### Picking one of the films that contain oxygen by its minimum direct gap

The task is to find, among 9 films that contain oxygen, a crystal whose minimum direct gap is 1.268 eV within 0.070 eV. The calculations use PBEsol+D3 in SIESTA 5.4.2. They are done one candidate at a time.

The following table lists the mean nearest-neighbour distance of the candidates. All values come from earlier calculations.

| candidate | crystal structure | film | mean nearest-neighbour distance (Å) |
|---|---|---|---|
| CdO(11-20) | wurtzite | 7.2 Å | 2.1417 |
| Si2N2O(010) | Cmc2_1 | 5.5 Å | 1.6463 |
| GeO2(0001) | P3_121 | 5.6 Å | 1.7222 |
| In2O3(0001) | R-3c | 4.8 Å | 2.0493 |
| LaAuO2(11-20) | R-3m | 7.8 Å | 2.0734 |
| ZnO(110) | zinc blende | 6.4 Å | 1.9064 |
| In2Ge2O7(110) | C2/m | 16.0 Å | 1.8473 |
| K2Zn6O7(100) | P4_2/mnm | 10.8 Å | 2.0146 |
| Zn2CdO3(110) | Cmc2_1 | 10.1 Å | 1.9689 |

We know something from earlier results. In films that contain oxygen, the minimum direct gap is mostly smaller when the mean nearest-neighbour distance is larger. The search uses this. The first candidate is CdO(11-20). Its minimum direct gap comes out as 0.825 eV. We are below the target. We pick a crystal with a smaller mean nearest-neighbour distance. That is In2O3(0001), with 2.0493 Å, and it gives 1.302 eV. The target was 1.268 eV. This crystal meets it, so the search stops here.